At which pressure does the product of resistivity and mean free path of Ti (hcp) reach 10.262 ×10⁻¹⁶ Ω m², within 0.050 ×10⁻¹⁶ Ω m²? We answer this with PBEsol calculations in VASP. The available runs cover 0, 4, 8, 12 and 16 GPa, and no other settings.

The first run, at 8 GPa, gives 10.807 ×10⁻¹⁶ Ω m².

This value is above the target. With only one point, the direction is not yet clear, so we try 0 GPa next and get 11.250 ×10⁻¹⁶ Ω m².

A linear estimate based on the last two runs points to about 17.8 GPa. We take the nearest available setting, 16 GPa, which gives 10.255 ×10⁻¹⁶ Ω m².

This is within the tolerance, so the search ends here.